One at a time, 9 crystals that contain silicon are calculated with SevenNet-l3i5 in SevenNet 0.13.0 until one has a transverse speed of sound of 3.355 km/s, within 0.070 km/s. Each candidate comes with a known mean atomic mass, listed below.

| candidate | mean atomic mass (u) |
|---|---|
| TiSiO4 (I4_1md) | 23 |
| Si3Sn2C (P321) | 56 |
| HfRuSi (half-Heusler) | 103 |
| Hf2SiGe3N8 (Cm) | 51 |
| VNi2Pd3SiGe2 (Pm) | 73 |
| ZrSi (Cmcm) | 60 |
| HfTaSiC (R3m) | 100 |
| Ti4W3MoSi8 (Pm) | 66 |
| LuTaSi2O8 (I-4m2) | 45 |

Earlier results for crystals that contain silicon show that those with a higher mean atomic mass mostly have lower values of transverse speed of sound. This guides the choice. The first result, for TiSiO4, is 5.388 km/s. This is more than the target, which points toward a higher mean atomic mass. Ti4W3MoSi8, with 66 u, gives 2.971 km/s. Linear estimate from the last two results: a mean atomic mass of about 59 u. Next is ZrSi, nearest at 60 u, giving 3.350 km/s. This crystal is the one looked for, found after three runs.